We look for the pressure that brings the mean nearest-neighbour distance of Ti2Pt3Ir3B2 (P4mm) to 2.186 Å, with a tolerance of 0.002 Å, using PBE calculations in the unnamed plane-wave code. The runs are restricted to 0, 3, 6 and 12 GPa, and no other settings can be used.

We start at 0 GPa, which gives 2.196 Å. At this stage the value is too high. We know that pressure usually brings the atoms closer together, so we move to 3 GPa and obtain 2.187 Å. The target of 2.186 Å is met within the tolerance, and the search ends here.